Target: a density of states near the Fermi level of 0.482 states/eV per atom, within 0.020 states/eV per atom, among 10 crystals of three elements. Calculations run one candidate at a time, with LDA+SOC in FLEUR MaX-R8.1. These calculations use structures previously relaxed with PBEsol.

The table gives the mean atomic mass of each candidate, known in advance.

```
candidate,structure,mean atomic mass (u)
TaAgRu2,Heusler,123
BaAlGe,P-6m2,79
InTlAs2,P4/mmm,117
LiInO,P4/mmm,46
ZrHfN2,P6_3/mmc,74
AlCuAg,P3m1,66
TaAl2Ru3,P4/mmm,90
ZrTaN2,P-3m1,75
InAuAs2,P4/mmm,115
NaAlGe,P4/nmm,41
```

Guide for the choice: in earlier results for crystals of three elements, mean atomic mass and density of states near the Fermi level mostly rise together, a higher mean atomic mass with a higher density of states near the Fermi level.

Starting with TaAl2Ru3: 0.357 states/eV per atom. To raise the result, the next crystal has a higher mean atomic mass: InAuAs2, at 115 u. Its calculation gives 0.491 states/eV per atom. That matches the target of 0.482 states/eV per atom within the tolerance. Search done after two runs.